### Finding the pressure that gives NbSn3S8 (P-3m1) a set volume per atom

The pressure is sought at which the volume per atom of NbSn3S8 (P-3m1) comes to 21.94 Å³ (tolerance 0.06 Å³). Method: rVV10 in Quantum ESPRESSO 7.5. The search is restricted to the settings 0, 0.5, 1 and 2 GPa.

The run at 0 GPa comes out at 23.12 Å³. So far the value is too high, and pressure lowers the volume per atom. This points to 1 GPa, giving 22.48 Å³.

A linear estimate puts the target at about 1.84 GPa, so 2 GPa is next and gives 21.98 Å³. The target of 21.94 Å³ is met within the tolerance, and the search stops here.